## Finding a crystal with a chosen surface energy among films that contain tungsten

The question: which of 10 films that contain tungsten has a surface energy of 3.4 J/m², within 0.1 J/m²? The surface energy is calculated with PBEsol in Quantum ESPRESSO, one candidate at a time.

Previous calculations already give one property for each candidate. That property is the mean nearest-neighbour distance. The table shows it.

```
candidate	crystal structure	film	mean nearest-neighbour distance (Å)
TaWO4(010)	Cmmm	7.0 Å	1.96
Cs2WCl6(110)	Fm-3m	10.7 Å	2.62
HfWO4(010)	Cmmm	6.9 Å	1.97
Sr2ZnWO6(010)	P2_1/c	8.4 Å	1.98
TaWMo(100)	Fmm2	6.4 Å	2.59
NbW(100)	Cmmm	11.2 Å	2.70
W2Mo(001)	Fmmm	13.4 Å	2.67
WMoSi4(100)	C2/m	3.9 Å	2.49
HfWN2(11-20)	P-6m2	8.8 Å	2.11
WMo(010)	Cmmm	6.7 Å	2.66
```

The trend holds within films that contain tungsten. Earlier results link a larger mean nearest-neighbour distance to a higher surface energy in most cases. So the mean nearest-neighbour distance guides the choice.

The first candidate is HfWN2(11-20). Its surface energy comes out as 2.6 J/m².

Too low. The next choice is WMoSi4(100), whose mean nearest-neighbour distance is larger, at 2.49 Å. Its result is 2.7 J/m².

We are below the target. We pick a crystal with a larger mean nearest-neighbour distance. That is W2Mo(001), with 2.67 Å, and it gives 3.5 J/m².

This is the crystal we were looking for. Its result matches the target, 3.4 J/m².